We search 11 crystals of three elements for an effective hole mass of 1.01 mₑ, within 0.02 mₑ. Each candidate is calculated in turn with r2SCAN in VASP. These calculations start from structures relaxed beforehand with PBE+D3(BJ).

The table below gives the minimum direct gap of every candidate. These values come from earlier calculations.

```
candidate         minimum direct gap (eV)
CdSnO2 (P2_1/m)                      1.16
BiTeF (P6_3mc)                       1.62
HfTiI8 (P2)                          1.33
AgSbO2 (P4mm)                        1.29
In2TeSe (Cm)                         0.58
HfSn2S6 (C2/m)                       1.40
Sc2Zn2S5 (P-3m1)                     2.13
Mo2SeS3 (P3m1)                       1.43
ZrPtS4 (P2/m)                        1.04
InSbSe3 (R3m)                        0.61
GeSn2Se6 (P-31m)                     0.63
```

Earlier work on crystals of three elements shows a trend. A larger minimum direct gap mostly comes with a larger effective hole mass. The next candidate is chosen with this in mind. We start with HfTiI8. The calculated effective hole mass is 0.59 mₑ. The result is too low. We turn to a larger minimum direct gap and choose Sc2Zn2S5 (2.13 eV). It yields 1.02 mₑ. The crystal matches the target within the tolerance. The search ends.